The question is which of 16 crystals that contain tin has a shear modulus of 53.34 GPa, within 1.00 GPa. I calculated the shear modulus for one candidate at a time, with PET-OMat-S in UPET. Earlier calculations give the mean nearest-neighbour distance of each candidate. Here they are:

```
candidate	structure	mean nearest-neighbour distance (Å)
Si4SnC5	I-4	1.923
Hg2GeSnAs4	I-4	2.570
La2SnPbS6	P2_1/c	2.685
Cu3Ag3Sn2	P2_1/m	2.692
NiCuSnBi	P3m1	2.592
Co3Ag3Sn2	R-3m	2.590
Th3Co3SnPb2	Amm2	2.836
Mg2Cu2SnSb	Pmn2_1	2.687
V12Si2GeSn	Fm-3	2.396
CdSnSb2	R3m	2.844
LiMgPdSn	P4_222	2.803
Sn2PN	R-3m	2.570
Si5Sn	P31m	2.399
Co6GeSnC2	P4/mmm	2.044
MnPd2Sn	Heusler	2.781
SiGeSnN4	Pm	1.817
```

Earlier results for crystals that contain tin show that those with a larger mean nearest-neighbour distance mostly have a lower shear modulus. I used that to choose among the candidates. I started with CdSnSb2, which gives 10.08 GPa. The value is too low. Next came Si5Sn, with a smaller mean nearest-neighbour distance of 2.399 Å. That gives 48.15 GPa. The linear estimate from the last two results points to a mean nearest-neighbour distance near 2.338 Å. The closest remaining candidate is V12Si2GeSn, with 2.396 Å. Its result is 54.01 GPa. This is the one. The search among the crystals stops here.